We look for the share of P replaced by As at which the mean nearest-neighbour distance of AlP (zinc blende) equals 2.372 Å, allowing a tolerance of 0.004 Å. The answer comes from calculations with r2SCAN in GPAW. Calculations are available only at the following settings: 0, 25, 50, 75 and 100 %.

A first calculation at 75 % yields 2.418 Å. This is too high, and with only one run it is not yet clear which way to go. A second run is therefore made at 100 %, giving 2.461 Å. Drawing a straight line through the last two points gives about 48 % for the target. The nearest setting we can use is 50 %. It gives 2.404 Å. A straight line through the last two runs reaches the target at about 22 %. The nearest available setting is 25 %, which gives 2.389 Å. Since the last step helped but fell short, we move further, to 0 %, where the value is 2.373 Å. That result is close enough to the target of 2.372 Å, and no further runs are needed.

For reference, the runs described in this section are listed below in the order they were performed.

```json
[
  {"share replaced (%)": 75, "mean nearest-neighbour distance (Å)": 2.418},
  {"share replaced (%)": 100, "mean nearest-neighbour distance (Å)": 2.461},
  {"share replaced (%)": 50, "mean nearest-neighbour distance (Å)": 2.404},
  {"share replaced (%)": 25, "mean nearest-neighbour distance (Å)": 2.389},
  {"share replaced (%)": 0, "mean nearest-neighbour distance (Å)": 2.373}
]
```